## Searching among crystals that contain arsenic for a chosen minimum direct gap

The search covers 11 crystals that contain arsenic, with the goal of a minimum direct gap of 0.85 eV within 0.07 eV. One candidate at a time is calculated with B3PW91, run in PySCF. All crystals were first relaxed with r2SCAN, and the calculations were then performed on the relaxed structures. The mean atomic mass is already known for each candidate and is listed in the following table.

```
candidate   structure  mean atomic mass (u)
Al4As3P          Amm2                    45
In4As3P          Amm2                    89
In2AsP           P3m1                    84
Al3BiSbAs        P3m1                    81
AlGaIn2As4      P-4m2                    78
Ga3InAs4         Amm2                    78
Sn3As4          P-43m                    94
B2AsP           P-4m2                    32
SrAsH             R3m                    55
Al3SbAsP         P3m1                    51
Ga4As3P          Amm2                    67
```

Among crystals that contain arsenic, a higher mean atomic mass has mostly gone together with a smaller minimum direct gap in earlier results, and the search uses this as a guide.

The search starts with In2AsP. Its calculated minimum direct gap is 1.00 eV.

The value is above the target. The next candidate therefore has a higher mean atomic mass: In4As3P, at 89 u, gives 0.78 eV.

The result falls within the tolerance, so this crystal is the one sought, found after two runs.